## Finding the thickness of a film with (11-20) faces that gives Al2AsP (R3m) a target ionisation energy

We looked for the thickness of a film with (11-20) faces that brings the ionisation energy of Al2AsP (R3m) to 6.09 eV (tolerance 0.02 eV), calculating with r2SCAN in VASP 6.6.1. Before the calculations, the structures were relaxed using PBEsol. We can carry out calculations at 3.9, 7.9, 11.8 and 15.8 Å, and at no other settings.

At 11.8 Å the result is 5.79 eV. The value is below the target. With only one point the direction is unclear, so a second run at 15.8 Å was made, giving 5.76 eV.

The result moved away from the target, so the next run is at 7.9 Å, in the opposite direction, giving 5.84 eV. The change was in the right direction but too small, so the next run is at 3.9 Å, giving 6.09 eV. Close enough to 6.09 eV, so the search is complete.